I looked for the biaxial strain in the (001) plane that brings the density of states near the Fermi level of CrN (I4/mmm) to 0.361 states/eV per atom, within 0.009 states/eV per atom, using r2SCAN in VASP 6.6.1 and trying one setting after another. Before these calculations, the structures were relaxed with PBEsol. Runs are possible only at -4.5, -3, -1.5 and 0 %, so that is the set of settings to choose from.

The first setting was 0 %, with a result of 0.180 states/eV per atom.

Since the starting run sat at the extreme end of the range and its result was already too low, the search could only move the other way. I tried -1.5 % next and got 0.215 states/eV per atom.

Since the last step helped but did not go far enough, I pushed on to -3 %, where the result was 0.278 states/eV per atom.

A linear estimate from the last two runs gives roughly -5.0 %, and since -4.5 % is the nearest available setting, I ran that and obtained 0.362 states/eV per atom.

Since this lies within the tolerance, the search was complete after four runs.